**Density across crystals of two elements: locating a target value**

To find a crystal with a density of 2.724 g/cm³ within 0.500 g/cm³ among 13 crystals of two elements, candidates are calculated one after another with PET-OMat-S in UPET 0.3.1.

The mean atomic mass of each candidate is already known and listed below.

```
candidate,mean atomic mass (u)
ZrCl2 (fluorite),54.0
ReB2 (Pmmn),69.3
Co3S4 (Fd-3m),43.6
YbH2 (Pnma),58.4
Ni2Si (P6_3/mmc),48.5
Ni7W (Fm-3m),74.3
CuGe (P2_13),68.1
Ir2Ru (Amm2),161.8
Tl2Pt (I4/mcm),201.3
Si5C (P3m1),25.4
Co7Pd (Fmmm),64.9
Sr7Mg (P-6m2),79.7
Zn2Pt (antifluorite),108.6
```

Within crystals of two elements, those with a higher mean atomic mass have mostly shown a higher density in earlier results, and the selection follows this rule.

First, Tl2Pt is calculated, giving a density of 14.205 g/cm³. Since the result exceeds the target, the next choice is Ni7W, whose mean atomic mass of 74.3 u is lower. It yields 10.855 g/cm³. This is too high, so a crystal with a lower mean atomic mass is next: Si5C, with 25.4 u. It gives 2.505 g/cm³. This crystal is the one sought, which ends the search after three runs.